Determination of the share of O replaced by Se that gives SnO2 (rutile) a prescribed gap between filled and empty levels

Calculations with HLE17 in VASP 6.6.1 are used to find the share of O replaced by Se at which the gap between filled and empty levels of SnO2 (rutile) comes to 0.74 eV, allowing a deviation of 0.04 eV. Structural relaxation preceded these calculations and was carried out with HSE06. Calculations can be performed only at the following settings: 0, 3.12, 6.25 and 12.5 %.

The initial run is made at 0 %. It gives 1.52 eV. The next run uses 3.12 % and gives 0.75 eV. It was chosen because the first run, at a setting at one end of the range, had given a value that was too high, which left only settings on one side. The result is thus close enough to the target, and the search is complete after two runs.